## Finding a target substitution energy among tellurium-doped crystals

Sought here is a crystal among 10 tellurium-doped crystals with a substitution energy of 1.00 eV, within 0.04 eV. Values come from rev-vdW-DF2 in VASP, one candidate at a time.

Known values of the distance to the site's neighbours, from earlier calculations, for each candidate:

```
candidate	crystal structure	defect	mean distance to neighbours (Å)
InSe	P6_3/mmc	Te-doped, cell of 32 atoms	3.028
TaWSeS3	P3m1	Te-doped, cell of 36 atoms	2.728
SbSI	Pnma	Te-doped, cell of 24 atoms	3.022
NbW2SnS8	P-6m2	Te-doped, cell of 36 atoms	2.799
Ga3InSe4	P3m1	Te-doped, cell of 32 atoms	2.659
GeS	Pnma	Te-doped, cell of 32 atoms	2.753
Hf2Se3S	Pm	Te-doped, cell of 24 atoms	2.880
InBr	Cmcm	Te-doped, cell of 24 atoms	3.132
BiSeI	Pnma	Te-doped, cell of 24 atoms	3.147
W3MoSe8	P-6m2	Te-doped, cell of 36 atoms	2.721
```

Earlier results for tellurium-doped crystals show that those with a larger distance to the site's neighbours mostly have a higher substitution energy. This guides the choice.

The first candidate is Te-doped SbSI, and its substitution energy comes out as 1.75 eV. With the value too high, Te-doped NbW2SnS8 is tried next for its smaller distance to the site's neighbours of 2.799 Å. Result: 1.33 eV. Above target, so the search moves to a smaller distance to the site's neighbours: Te-doped W3MoSe8 at 2.721 Å gives 0.85 eV. From the last two results, a straight line points to a distance to the site's neighbours near 2.745 Å. Running Te-doped GeS, at 2.753 Å, gives 0.97 eV. This crystal is the one sought, matching 1.00 eV. The search ends after four runs.